Finding the share of Ge replaced by Si that gives VMoGe4 (Cmme) a chosen volume per atom

We want the share of Ge replaced by Si at which VMoGe4 (Cmme) has a volume per atom of 13.20 Å³. A deviation of up to 0.10 Å³ is acceptable. The calculations use BEEF-vdW in VASP. Runs are available only at 0, 25, 50, 87.5 and 100 %.

First run: at 25 %, the result is 14.65 Å³. We are above the target. To learn the direction, a second run is needed. At 0 % it gives 15.18 Å³. Wrong direction. The run at 50 %, on the opposite side, yields 14.14 Å³. By a linear estimate, the target lies at about 95 %. The nearest setting available is 100 %, which yields 13.15 Å³. This meets the target within the tolerance. The search took four runs.

The runs above are summarized in the table below. They appear in the order in which they were made.

```
share replaced (%)  volume per atom (Å³)
25                                 14.65
0                                  15.18
50                                 14.14
100                                13.15
```